Which of 16 crystals that contain gallium reaches a volume per atom of 19.86 Å³, within 0.80 Å³? To answer this, the volume per atom is computed with PET-OMat-S+D3(BJ) in UPET for one candidate at a time.

Each candidate's mean atomic mass is already known and serves as a guide. The values are listed below.

| candidate | structure | mean atomic mass (u) |
|---|---|---|
| Al3Ga4InN8 | R-3m | 36.7 |
| GaIn3Sb2As2 | Pmm2 | 100.9 |
| Ga4Se3S | Pm | 68.5 |
| Ga2SnO4 | Ama2 | 46.0 |
| Ga2In4TeSe5 | Cm | 93.4 |
| ScGaInN3 | P3m1 | 45.3 |
| CsGaS2 | C2/c | 66.7 |
| YGaN2 | P-4m2 | 46.7 |
| Ga3NO3 | R-3m | 38.7 |
| Sc2GaN3 | C2/c | 33.6 |
| Ga6As5P | Cm | 68.7 |
| Na4AlGaNi2F14 | C2/m | 26.0 |
| Ga2In2Se3S | P3m1 | 79.8 |
| GaAgTeS | I2_12_12_1 | 84.3 |
| Sc5AlGaN7 | Cm | 30.0 |
| AlGa7As6P2 | R3 | 64.2 |

In earlier results for crystals that contain gallium, crystals whose mean atomic mass is higher mostly have a volume per atom that is larger, which serves as a guide for the selection.

1. The first candidate is Al3Ga4InN8, whose volume per atom comes out as 9.49 Å³.
2. Since the result lies below the target, a crystal with a higher mean atomic mass is taken next: Ga4Se3S, at 68.5 u, which gives 23.75 Å³.
3. A straight line through the last two results puts the target at a mean atomic mass of about 59.8 u. Of the remaining candidates, AlGa7As6P2 comes closest with 64.2 u, and it gives 20.32 Å³.

The result matches the target of 19.86 Å³ within the tolerance, so the search stops with this crystal.